Among 13 oxygen vacancies in crystals that contain oxygen, we want the one whose defect formation energy lies within 0.10 eV of 5.35 eV. We calculate the defect formation energy for one candidate at a time with PBEsol, using Quantum ESPRESSO 7.5. The maximum shifts of a host atom of the candidates, known from earlier calculations, are as follows:

```
candidate,crystal structure,defect,max. shift of a host atom (Å)
TiSiO4,Cmmm,"O vacancy (next to 1 Si and 2 Ti), cell of 23 atoms",0.318
NaLiNb2O6,R3,"O vacancy (4-fold site), cell of 39 atoms",0.150
SiO2,Ima2,"O vacancy (site 3 of 3), cell of 35 atoms",0.343
LaAgSO,P4/nmm,"O vacancy, cell of 31 atoms",0.168
Ba2TiNbO6,P4/mmm,"O vacancy (next to 2 Nb), cell of 29 atoms",0.053
Ti3WO8,Cmmm,"O vacancy (site 2 of 3), cell of 23 atoms",0.343
AlInO3,P6_3/mmc,"O vacancy (3-fold site), cell of 29 atoms",0.042
Ru4Pb4O13,F-43m,"O vacancy (site 1 of 3), cell of 41 atoms",0.130
MgZn2CdO4,P3m1,"O vacancy (next to 1 Mg and 3 Zn), cell of 31 atoms",0.098
LaAs3O9,C222_1,"O vacancy (site 1 of 5), cell of 25 atoms",0.585
Mg2Ti3O8,P6_3mc,"O vacancy (next to 1 Mg and 3 Ti), cell of 25 atoms",0.145
NaLiTaNbO6,C2,"O vacancy (site 2 of 3), cell of 29 atoms",0.196
Zr2SiGeO8,I-4,"O vacancy (next to 1 Si), cell of 23 atoms",0.193
```

In earlier results for oxygen vacancies in crystals that contain oxygen, candidates with a larger maximum shift of a host atom mostly showed a lower defect formation energy. That trend guides the selection here. The calculation for the O vacancy in NaLiNb2O6, our first candidate, returns 5.84 eV. To bring the value down toward the target, we try a larger maximum shift of a host atom. The O vacancy in NaLiTaNbO6, at 0.196 Å, gives 5.77 eV. Too high. We move to a crystal with a larger maximum shift of a host atom, namely the O vacancy in SiO2 (0.343 Å), which gives 5.38 eV. This crystal falls within the tolerance of the target, so the search ends with it.